# Finding the right strain along [010] under uniaxial stress for a target transverse strain in FeTe2 (Pnnm)

At which strain along [010] under uniaxial stress does the transverse strain of FeTe2 (Pnnm) come to -0.245 %, within 0.030 %? I tried to answer this with PET-OMat-S calculations in UPET. I could only run the calculations at -2, -1, +1 and +2 %, so the answer has to come from those settings.

I began with -2 %, which gives 0.379 %. So far the value was too high. It is well established that a crystal that is stretched in one direction usually shrinks across it, so the next setting to try was +1 %, and it gave -0.136 %.

The linear estimate from the last two runs is about +1.6 %. The nearest setting I can use is +2 %, which gives -0.254 %. This is within the tolerance, so the search is over.